Finding the thickness of a film with (110) faces that gives TiN (rock salt) a chosen density of states near the Fermi level

Our goal is a density of states near the Fermi level of 0.389 states/eV per atom for TiN (rock salt), within 0.008 states/eV per atom, and the setting we can change is the thickness of a film with (110) faces. We find it by running PBEsol calculations in GPAW 26.7.0. Only the following settings are open to us for calculations: 4.5, 5.9, 7.4 and 8.9 Å. Any answer must come from one of these.

The search starts at 5.9 Å, where the result is 0.516 states/eV per atom. We are too high so far. A single run does not show which way to go, so a second run at 4.5 Å is needed. It gives 0.544 states/eV per atom. The last step went the wrong way, so the next run is at 8.9 Å, on the other side. It gives 0.384 states/eV per atom. This is close enough to the target of 0.389 states/eV per atom, so the search ends after three runs.